**Which of the crystals that contain lead has the wanted mean nearest-neighbour distance**

We seek, among 12 crystals that contain lead, a crystal with a mean nearest-neighbour distance of 2.15 Å. A deviation of 0.04 Å is accepted. Each candidate is calculated separately with r2SCAN, using the unnamed code. The mean atomic mass requires no new calculation. The table shows it for every candidate.

| candidate | structure | mean atomic mass (u) |
|---|---|---|
| ZnIn2PbO6 | P-6m2 | 60 |
| HgSnPb2S4 | P2/m | 108 |
| SrZr2PbO6 | Pmm2 | 57 |
| ZnSiPbSe4 | I-4 | 88 |
| PbBi2Te4 | I-4m2 | 162 |
| PtPb2 | I4/mcm | 203 |
| Cs3Sn2PbBr9 | P-3m1 | 104 |
| GeSnPb6 | P-42m | 179 |
| Rh3Pb2S2 | R-3m | 112 |
| Pb4Se3S | Pmmm | 137 |
| SrCu2Pb3O6 | C2 | 78 |
| Ba2PbBiO6 | C2/m | 79 |

Earlier results suggest a rule that holds for crystals that contain lead. Where the mean atomic mass is higher, the mean nearest-neighbour distance is mostly larger as well. We follow this rule in choosing candidates.

1. A first calculation, for Rh3Pb2S2, gives a mean nearest-neighbour distance of 2.47 Å.
2. The value is too high. A lower mean atomic mass is called for, so SrCu2Pb3O6 comes next (78 u). The result is 2.15 Å.

This crystal meets the requirement, and the search ends.